My goal was a density of 8.044 g/cm³ for Hf2TiNbO8 (P-42m), within 0.006 g/cm³, by adjusting the strain along [001] under uniaxial stress. I did the calculations in MACE 0.3.16 at the MACE-MPA-0 level. Any run I do has to be at one of -1.6, -0.8, 0, +0.8 and +1.6 %, as no other settings are possible.

I began with 0 %, which gave 7.986 g/cm³.

The value so far was too low. Since stretching a crystal usually lowers its density, I knew which side to go to, and the next run at -1.6 % gave 8.044 g/cm³. This meets the target of 8.044 g/cm³ within the tolerance, and I ended the search after two runs.